**Finding the biaxial strain in the (0001) plane that gives Ru (hcp) a chosen electron mean free path at 300 K**

The question here is at which biaxial strain in the (0001) plane the electron mean free path at 300 K of Ru (hcp) reaches 9.6 nm, within 0.1 nm. I answered it with r2SCAN calculations in the unnamed code. Results can be computed for -3, -2, -1 and 0 %, but not for any other setting.

The search begins at 0 %. Here the result is 8.6 nm.

The first result, taken at the outermost setting, was under the target. The search can only move one way from there, so -2 % followed, giving 9.3 nm.

A linear estimate from the last two runs puts the target near -2.9 %. The closest setting I can use is -3 %. The result there is 9.6 nm.

The target of 9.6 nm is met within the tolerance. The search took three runs.